The uniaxial stress of Ga3AlN4 (Cm) as a function of strain along [001] under uniaxial stress

For Ga3AlN4 (Cm), the strain along [001] under uniaxial stress is sought at which the uniaxial stress equals 8.32 GPa within a tolerance of 0.90 GPa. The uniaxial stress is calculated with PBEsol using VASP 6.6.1. Calculations are available only at -3, -1.5, +1.5 and +3 %.

At +1.5 %, the starting point, the calculation gives 4.41 GPa.

More stretching needs more tensile stress, as is known. As the value so far is too low, the search continues with +3 %, which produces 8.78 GPa. The result meets the target of 8.32 GPa within the tolerance, so the search stops after two runs.